Control of maximum atomic spin moment in FeCl3 (ReO3 type) by pressure

The aim is to find the pressure at which FeCl3 (ReO3 type) has a maximum atomic spin moment of 3.74 μB, within 0.01 μB. The maximum atomic spin moment is calculated with SCAN in VASP. The structures used here had been relaxed with PBEsol in a previous step. The available settings are limited to 0, 2, 4, 6 and 8 GPa.

At 0 GPa, the first run yields 3.80 μB. Settings on only one side remain after the first run, at an extreme setting, returned a value that is too high. Running 2 GPa next gives 3.77 μB. A straight line through the last two runs reaches the target at about 4.0 GPa. The nearest available setting is 4 GPa, which gives 3.74 μB. This meets the target of 3.74 μB within the tolerance, and no further runs are needed.